We searched for the thickness of a film with (110) faces that brought the mean nearest-neighbour distance of In2Ge (antifluorite) to 2.9375 Å, to within 0.0030 Å, using PET-OMAD-S calculations in UPET. Only a fixed set of settings was available for the simulations: 4.8, 7.2, 9.5 and 11.9 Å.

At 7.2 Å, the starting point, the result was 2.9037 Å. Too low, and with only one point the direction was unknown. A second run at 4.8 Å gave 2.9393 Å. With that, the target of 2.9375 Å was met, and the search stopped.